The target is a formation energy of -1.9280 eV/atom, within 0.0800 eV/atom. The candidates are 10 crystals of four elements. They are calculated one after the other with PBEsol in GPAW. We start from earlier calculations of the mean nearest-neighbour distance. The table gives it for every candidate.

| candidate | structure | mean nearest-neighbour distance (Å) |
|---|---|---|
| Zr2VRu3Si3 | Amm2 | 2.51 |
| CoPtSiGe | Pmc2_1 | 2.32 |
| CsK2GaCl6 | Fm-3m | 2.75 |
| Si2GeSnO8 | Imm2 | 1.81 |
| TiSnPb2O6 | P4mm | 2.05 |
| K2CuPbBr6 | Fm-3m | 2.83 |
| Zr2SiSnO8 | Imm2 | 1.91 |
| CoPdSiGe | Pmn2_1 | 2.34 |
| GeSn2Te2Se | P3m1 | 2.94 |
| HfSiSn2O8 | C2/m | 1.91 |

Among crystals of four elements, those with a larger mean nearest-neighbour distance mostly have a higher formation energy. We use this trend to choose the next candidate.

The search begins with CoPdSiGe. The result is -0.4604 eV/atom. The result is above the target, so we pick a crystal with a smaller mean nearest-neighbour distance. This is Zr2SiSnO8, with 1.91 Å. It yields -2.7439 eV/atom. A straight line through the two latest results hits the target at a mean nearest-neighbour distance of roughly 2.06 Å. The best match left is TiSnPb2O6 with 2.05 Å. Its value is -1.9141 eV/atom. The result matches the target within the tolerance. The search ends with this crystal after three runs.